The volume per atom of Ga2B3As2N3 (Cm) was calculated with MACE 0.3.16 at the MACE-MPA-0 level for several values of the pressure, until a value of 10.929 Å³ was reached within 0.020 Å³. No runs are possible at settings other than 0, 2, 4 and 6 GPa.

At 2 GPa, a value of 11.095 Å³ was obtained. The value obtained so far was too high. Since pressure lowers the volume per atom, the search moved to 4 GPa, which gave 10.941 Å³. This result agrees with the target within the tolerance, so that no further runs were required.